### Tuning the formation energy of Ga3In5N8 (P-4) by share of In replaced by Al

At which share of In replaced by Al does the formation energy of Ga3In5N8 (P-4) come to -0.0579 eV/atom, within 0.0500 eV/atom? I used PBE calculations in ABINIT 10.8.3 to find out. Only the settings 0, 20, 60, 80 and 100 % are open to calculation here.

I started at 100 %, which gives -1.0438 eV/atom. At the extreme setting used first, the result was too low. I therefore turned to the remaining side and ran 60 %, which gives -0.6189 eV/atom. Drawing a straight line through the last two points puts the target at about 7 %. At 0 %, the closest available setting, the result is -0.0805 eV/atom. I accepted this value, since it lies within the tolerance, and made no further runs.